# Exercise: finding a target net spin moment per atom among crystals of four elements

We search 16 crystals of four elements for a net spin moment per atom of 0.91 μB, with a tolerance of 0.07 μB, calculating one candidate at a time with r2SCAN+rVV10 in the unnamed code.

For each candidate the density of states near the Fermi level is known from earlier work, and the values are shown below.

\begin{tabular}{lr}
\hline
candidate & DOS within 0.2 eV of the Fermi level (states/eV per atom) \\
\hline
Ti2MnSe2S4 (P3m1) & 0.1 \\
SrYFe2O5 (P4/mmm) & 0.2 \\
Mn2Fe2Ni5Pt (P4mm) & 0.7 \\
MnFe3Pd2Pt2 (Pmmm) & 0.6 \\
V2Co4Si3Ge (Amm2) & 0.8 \\
V2TeSe2S (P3m1) & 0.5 \\
SrLuFe2O5 (P4/mmm) & 0.2 \\
ScTi2BiO6 (R3) & 0.3 \\
Nb4CrCN4 (R3m) & 0.4 \\
MnFe3Co2Pt2 (Pmmm) & 0.6 \\
Ba2TaRuO6 (Fm-3m) & 0.3 \\
TiSi3SnC3 (P3m1) & 0.2 \\
Ti2CrSe2S4 (P3m1) & 0.3 \\
La2ZrCoO6 (Fm-3m) & 0.5 \\
Lu2ZrCoO6 (Fm-3m) & 0.4 \\
Mn3Zn2Cr3C2 (P-4m2) & 0.5 \\
\hline
\end{tabular}

Earlier results for crystals of four elements show that those with a higher density of states near the Fermi level mostly have a larger net spin moment per atom, and we use this to guide the choice.

We start with MnFe3Co2Pt2. Its net spin moment per atom is calculated to be 2.18 μB. Too high. A lower density of states near the Fermi level should help, so SrYFe2O5 is next, with a density of states near the Fermi level of 0.2 states/eV per atom. It gives 0.94 μB. That matches the target of 0.91 μB within the tolerance, and the search is complete after two runs.